## Finding the biaxial strain in the (100) plane at which Ba3Al2Si2 (Immm) reaches a given volume per atom

The question is at which biaxial strain in the (100) plane the volume per atom of Ba3Al2Si2 (Immm) reaches 31.182 Å³, within 0.100 Å³. I answered it with PBEsol calculations in GPAW 26.7.0. Settings other than -3, -1.5, 0, +1.5 and +3 % cannot be run.

Run one, at 0 %: 30.443 Å³. The value so far is too low. Since stretching a crystal usually gives it more volume, the next run was +3 %, which gave 31.970 Å³.

A straight line through the last two runs reaches the target at about +1.5 %. The nearest available setting is +1.5 %, which gives 31.194 Å³. This lies within the tolerance of the target, which ends the search.